# Screening crystals of four elements for a target mean nearest-neighbour distance

Here we search among crystals. There are 12 crystals of four elements to choose from. We want a mean nearest-neighbour distance of 2.5789 Å (within 0.0200 Å). Each calculation uses MACE with MACE-MPA-0 and covers one candidate. Below is the known mean atomic mass of each candidate.

```
candidate           mean atomic mass (u)
CsYTi2O6 (P4/mmm)                     41
BaNi2SiPb (I4mm)                      98
Hf3Ti3Al2Pt (Amm2)                   103
ZnAu2SnO4 (P-3m1)                     80
La2YCu3O6 (C2/m)                      54
NbCoNiSi2 (I-4m2)                     53
Ni2Ir3RuSi3 (P3m1)                    98
Mg8ZnCdO10 (R-3m)                     27
HfTiV2O8 (Cmm2)                       38
ZnHgSeS (R3m)                         94
LaHf2TaO8 (I-4)                       67
ZrTa3AlC5 (R3m)                       72
```

We can use a trend seen in crystals of four elements. Those with a higher mean atomic mass mostly have a larger mean nearest-neighbour distance.

1. We start with La2YCu3O6. The result is 1.9655 Å.
2. Since the value is too low, a crystal with a higher mean atomic mass is chosen next. This is BaNi2SiPb, with 98 u, and it gives 2.5838 Å.

We have found the crystal we were looking for. The search is over.